Calculations with PET-MAD-S 1.6 in UPET are used to answer one question: at which strain along [100] under uniaxial stress does ZrHfNbN3 (Imm2) reach a transverse strain of -0.3 %, within 0.1 %? Only a fixed set of settings can be run: -2, -1, +1 and +2 %.

The search begins at +2 %, and this run gives -0.7 %.

Here the result is too low. Since a crystal that is stretched in one direction usually shrinks across it, we can tell where to look rather than guess. The next run uses +1 %, and it yields -0.3 %.

We are now within the tolerance, and the search is complete.